### Finding the pressure that gives Bi3Sb3Se4S2 (P3m1) a chosen density

The question is which pressure brings the density of Bi3Sb3Se4S2 (P3m1) to 7.4 g/cm³, within 0.1 g/cm³. Runs with rev-vdW-DF2 in VASP 6.6.1 are used to find it. The calculations are available only at the following settings: 0, 1.5, 3 and 4.5 GPa.

The first run, at 0 GPa, gives 6.8 g/cm³. The last result was too low. The correction follows from the fact that pressure raises the density. The next run was made at 1.5 GPa. This gave 7.0 g/cm³. Following a straight line through the two latest results, the target should lie near 4.5 GPa. The run is made at 4.5 GPa and yields 7.4 g/cm³. The target was 7.4 g/cm³, and this result lies within the tolerance. The search therefore ends.